**The search for a given minimum direct gap among crystals of two elements**

Among 12 crystals of two elements, one with a minimum direct gap of 2.47 eV within 0.08 eV is sought. Candidates are calculated one after the other with HSE06+D3(BJ) using VASP. Structural relaxation had been carried out beforehand with r2SCAN+D3(BJ), and the resulting structures were used without further change.

The table below gives the mean atomic mass of the candidates, known before the search begins.

```
candidate,structure,mean atomic mass (u)
C5Br4,P2_1/c,42.19
AuCl3,P2_1/c,75.83
GeS2,CdI2 type,45.58
Se2C,Pbcn,56.65
WSe2,P6_3/mmc,113.93
InS,P6_3/mmc,73.44
BeS,wurtzite,20.54
C5Cl4,P2_1/c,22.43
RuO4,C2/c,33.01
C5F4,P2_1/c,15.12
GaS,R3m,50.89
InSe,C2/m,96.90
```

The choice of candidates draws on earlier results for crystals of two elements, which indicate that a higher mean atomic mass mostly goes together with a smaller minimum direct gap. As the first candidate, WSe2 is calculated, yielding a minimum direct gap of 1.94 eV. To raise the result, a candidate with a lower mean atomic mass is selected, namely InSe (96.90 u). It yields 1.96 eV. Since the result falls short of the target, the next candidate is chosen with a lower mean atomic mass. This is AuCl3, with a mean atomic mass of 75.83 u, and its calculation yields 2.53 eV. As this value is within the tolerance of the target, the search is concluded, and this crystal is the one sought.